The question is at what strain along [110] under uniaxial stress the density of NbAl3 (I4/mmm) reaches 4.54 g/cm³, to within 0.01 g/cm³. It is answered by calculations with PET-MAD-S 1.6 in UPET. Runs can only be done at -2, -1, 0, +1 and +2 %. Nothing in between is available.

A first calculation at 0 % comes out at 4.58 g/cm³. Because stretching a crystal usually lowers its density, and the current value is too high, +1 % is the setting to try next. It gives 4.54 g/cm³. That is near enough to 4.54 g/cm³. Search finished after two runs.